Out of 10 crystals with the rock-salt structure, which one has a mean nearest-neighbour distance of 2.196 Å (within 0.050 Å)? To find out, we calculated the mean nearest-neighbour distance for the candidates one after the other, using PET-MAD-S 1.6 in UPET.

We already have the mean atomic mass for all candidates. It is given in the following table.

| candidate | mean atomic mass (u) |
|---|---|
| RbI | 106.18 |
| KI | 83.00 |
| NaF | 20.99 |
| NbS | 62.48 |
| GeAs | 73.78 |
| GeC | 42.32 |
| PtSb | 158.42 |
| InP | 72.90 |
| TaN | 97.48 |
| CuSe | 71.26 |

Earlier results for crystals with the rock-salt structure show that those with a higher mean atomic mass mostly have a larger mean nearest-neighbour distance. We used this to guide which candidate to try. First we calculated GeAs: 2.686 Å. Since this is too high, the next candidate should have a lower mean atomic mass. We chose GeC (42.32 u) and got 2.168 Å. This matches 2.196 Å within the tolerance, so the search is over.